InMo3Se3 (P6_3/m): setting the density by changing the strain along [11-20] under uniaxial stress

This search looks for the strain along [11-20] under uniaxial stress at which the density of InMo3Se3 (P6_3/m) comes to 6.59 g/cm³, within 0.01 g/cm³. Each run uses PBE in GPAW 26.7.0. Only the values -3, -1.5, 0, +1.5 and +3 % can be sampled in the calculations.

A first run at -3 % yields 6.67 g/cm³. The value so far is too high. We know that stretching a crystal usually lowers its density. The next run therefore used -1.5 %. It gave 6.63 g/cm³. A linear estimate from the last two runs puts the target near 0.0 %. The closest setting is 0 %. It gives 6.59 g/cm³. This value is close enough to the target. The search is complete after three runs.